Goal of this workflow: among 8 palladium vacancies in crystals that contain silicon, find one whose defect formation energy is within 0.03 eV of 1.44 eV. The candidates are calculated one at a time in VASP 6.6.1 at the PBE level.

Earlier calculations give the outward shift of the neighbours of all candidates, collected in the following table.

```
candidate   crystal structure                                                               defect  mean outward shift of neighbours (Å)
PdPtSi2                P2_1/m                                         Pd vacancy, cell of 31 atoms                                -0.101
Al3Pd4Si                   R3           Pd vacancy (next to 5 Al, 6 Pd and 2 Si), cell of 31 atoms                                -0.049
PdPt2IrSi4                 Pm  Pd vacancy, +2% biaxial strain in the (001) plane, cell of 31 atoms                                -0.084
PdRuSi4                  R-3m                                         Pd vacancy, cell of 23 atoms                                -0.058
PdPt3Si4                   Pm                                         Pd vacancy, cell of 31 atoms                                -0.107
HfPdSi                   Pnma                                         Pd vacancy, cell of 23 atoms                                -0.035
PdSi                     Pnma                                         Pd vacancy, cell of 31 atoms                                -0.090
Ti2PdIrSi4                 Pm                                         Pd vacancy, cell of 31 atoms                                -0.184
```

Previous results for palladium vacancies in crystals that contain silicon show defect formation energy mostly increasing with outward shift of the neighbours, so the candidates are chosen with that in mind.

Our first calculation is for the Pd vacancy in HfPdSi, with a result of 2.71 eV. The result is above the target. Next is the Pd vacancy in PdPt3Si4, whose outward shift of the neighbours is smaller at -0.107 Å, and it comes out at 1.63 eV. We need to come down, so we try the Pd vacancy in Ti2PdIrSi4, whose outward shift of the neighbours of -0.184 Å is smaller. The calculation gives 1.28 eV. This is where the search stops. Judging by the results and the guiding rule, a matching crystal would have an outward shift of the neighbours somewhere between -0.184 Å and -0.107 Å. Among the candidates not yet tried, none lies there. The closest result so far is 1.28 eV, for the Pd vacancy in Ti2PdIrSi4.